## Identification of a crystal with the required ionisation energy among films with (11-20) faces that contain selenium

From 10 films with (11-20) faces that contain selenium, a crystal with an ionisation energy of 5.937 eV, within 0.030 eV, is to be found. Candidates are calculated singly with LDA in VASP 6.6.1.

For each candidate, the band gap from previous calculations is shown in the table below.

| candidate | crystal structure | film | band gap (eV) |
|---|---|---|---|
| ZnCdTeSe(11-20) | R3m | 8.4 Å | 1.455 |
| Mg4Se3S(11-20) | R3m | 8.2 Å | 2.818 |
| TlBiTeSe(11-20) | R3m | 8.7 Å | 0.732 |
| Cd2TeSe(11-20) | P3m1 | 11.0 Å | 1.215 |
| CdHgSeS(11-20) | P3m1 | 4.2 Å | 1.771 |
| ZnCdSe2(11-20) | R3m | 4.1 Å | 2.043 |
| Zn5TeSe4(11-20) | R3m | 8.0 Å | 1.763 |
| Zn2TeSe(11-20) | P3m1 | 6.1 Å | 2.040 |
| CdHgTeSe(11-20) | P3m1 | 8.8 Å | 0.973 |
| LiBSe2(11-20) | P3m1 | 5.3 Å | 0.999 |

Earlier results for films with (11-20) faces that contain selenium show that those with a larger band gap mostly have a higher ionisation energy. This is used to guide the choice of candidates. Zn5TeSe4(11-20) is calculated first, giving 5.677 eV. This is too low, so a crystal with a larger band gap is taken next: ZnCdSe2(11-20), with 2.043 eV. It gives 5.927 eV. The search among the crystals ends here, since this one fulfils the condition.